For Ga3InO6 (R3), the task is to find the biaxial strain in the (0001) plane at which the density comes to 6.774 g/cm³, give or take 0.020 g/cm³. The runs were done with LDA in VASP. One thing to be aware of is that the setting cannot be varied freely. Runs are possible at -1.5, 0, +1.5 and +3 % and at no other values.

The first run, at 0 %, gives 6.877 g/cm³. The current result is too high, and stretching a crystal usually lowers its density. Putting those two together, the next setting to try was +3 %. It gave 6.646 g/cm³. A linear estimate from the last two runs suggests +1.3 %. I ran the nearest available setting, +1.5 %, and got 6.761 g/cm³. That is close enough to 6.774 g/cm³, so no further runs were needed.

If it helps, this table lists each run from the first to the last.

| strain (%) | density (g/cm³) |
|---|---|
| 0 | 6.877 |
| 3 | 6.646 |
| 1.5 | 6.761 |